The question is which of 10 crystals of space group R-3c has an elastic constant C13 of 36.8 GPa, within 3.0 GPa. I calculate the elastic constant C13 with SevenNet-l3i5 in SevenNet 0.13.0, one candidate at a time. From earlier calculations I already have the volume per atom of every candidate. They are listed here.

| candidate | volume per atom (Å³) |
|---|---|
| In2O3 | 13.274 |
| Sr3LiNbO6 | 14.588 |
| ScAlO3 | 9.700 |
| Al2O3 | 8.751 |
| CuAu2Sn3 | 22.427 |
| LiNbO3 | 11.147 |
| Ga2O3 | 10.066 |
| CuBiO3 | 13.935 |
| Zr3O2 | 14.562 |
| CdCS3 | 21.068 |

Earlier results for crystals of space group R-3c show that those with a larger volume per atom mostly have a lower elastic constant C13. This relation guides the choice among the candidates. I began with ScAlO3. Its elastic constant C13 comes out as 95.9 GPa. That is too high, so the next candidate should have a larger volume per atom. I chose Sr3LiNbO6, whose volume per atom is 14.588 Å³. It gives 43.4 GPa. Above the target, so next comes CdCS3, whose volume per atom is larger at 21.068 Å³. It gives 36.8 GPa. That is within tolerance of the target, so this is the crystal the search was for.